This search varies the biaxial strain in the (110) plane for TlCl (rock salt) until its in-plane stress comes within 0.06 GPa of -0.35 GPa. Each run uses PBEsol in VASP. Runs are possible only at -2, -1, +1 and +2 %.

A run at +2 % opens the search with 0.59 GPa.

With the value too high, the search turns to +1 %, because more stretching needs more tensile stress. The run gives 0.31 GPa.

A straight line through the last two runs reaches the target near -1.4 %. The nearest available setting is -1 %, which gives -0.34 GPa.

This lies within the tolerance, so the search ends after three runs.